The maximum zone-centre vibration frequency of SiO2 (P4_32_12) should come to 1092.68 cm⁻¹, within 10.00 cm⁻¹. I searched for the share of Si replaced by Ge that does this, using PBEsol in the unnamed plane-wave code. The calculations can only be done at 0, 25, 50, 75 and 100 %, so those are the values to pick from.

First I tried 0 %. The result was 1177.21 cm⁻¹. The value from the first run was too high, and that run already used an extreme setting. So the search can only go one way. 50 % comes next and gives 1089.31 cm⁻¹. This lies within the tolerance of the target. The search took two runs. Between the runs, an interpolation puts exactly 1092.68 cm⁻¹ near 48.1 %.